# Li3Sb (Fm-3m): finding the right pressure for a target density

So for Li3Sb (Fm-3m), we're looking for the pressure where the density comes out at 3.66 g/cm³, within 0.02 g/cm³. The runs are SCAN, done in VASP. We can't pick any setting we like. We can run at 0, 1.5, 3 and 4.5 GPa, and only there.

The first run is at 1.5 GPa, and it gives 3.52 g/cm³.
Our value is too low. Because pressure raises the density, the next step is 4.5 GPa. It gives 3.76 g/cm³.
A linear estimate from the last two runs says about 3.3 GPa. Closest available is 3 GPa. It gives 3.65 g/cm³.
This one is within the tolerance. So we are finished. It took three runs.

Here is the full list of runs, in the order they were done.

| pressure (GPa) | density (g/cm³) |
|---|---|
| 1.5 | 3.52 |
| 4.5 | 3.76 |
| 3 | 3.65 |